# Finding the thickness of a film with (010) faces at which SiGeO4 (P2_1/c) reaches a target minimum direct gap

The task is to tune the thickness of a film with (010) faces for SiGeO4 (P2_1/c) until its minimum direct gap is 4.826 eV, give or take 0.010 eV. Each run is an HSE06@PBE calculation in GPAW 26.7.0. Before these calculations, the structures had been relaxed with PBE. Only 4.4, 6.6, 8.7 and 10.9 Å can be used as settings.

At 8.7 Å, the first run gives 4.612 eV. That is below the target. A single run cannot tell the direction, so we also try 4.4 Å. It gives 4.826 eV. The tolerance is met, and no further run is needed.